### How the pressure can be chosen to give SnO (Cmce) a set band gap

Using HSE06+D3 in VASP 6.6.1, we search for the pressure at which the band gap of SnO (Cmce) equals 1.640 eV to within 0.030 eV. The calculations, however, can be carried out only at 0, 2, 4 and 6 GPa, so any answer has to come from among these settings.

Starting at 0 GPa, we obtain 2.117 eV.

A value that is too high at an end of the range tells us which way to go, since settings exist on one side only. The next step is 2 GPa, and this run gives 1.833 eV.

The straight line through the two most recent runs crosses the target at about 3.4 GPa. Taking the closest available setting, 4 GPa, we find 1.659 eV.

Since this is within the tolerance of the target, the search ends at this point.